Using MACE with MACE-MPA-0, a series of runs for BaTiNi2Sb2 (R3m) was made to locate the strain along [0001] under uniaxial stress that gives a uniaxial stress of 1.5 GPa to within 0.2 GPa. At -2, -1, +1 and +2 %, and at no other setting, runs could be performed.

A value of −1.7 GPa is obtained in the first run, at −2 %. Given that more stretching needs more tensile stress, and that the value so far is too low, the next setting is +1 %. It gives 0.8 GPa. The linear estimate based on the last two runs is about +1.8 %. Running at the nearest available setting, +2 %, yields 1.5 GPa. This lies within the tolerance, so the search ends here.